Here, PBEsol calculations in GPAW locate the pressure that gives Sc (hcp) a maximum zone-centre phonon frequency without LO shift of 253.9 cm⁻¹ to within 2.0 cm⁻¹. Only the settings 0, 1.5, 3 and 6 GPa are available for this search.

Starting at 6 GPa, the calculation gives 269.9 cm⁻¹.

The first result, from a setting at the end of the range, lies above the target. The remaining settings all lie on one side, and the search picks 3 GPa from them. This run returns 254.8 cm⁻¹.

With this result inside the tolerance, the search concludes after two runs.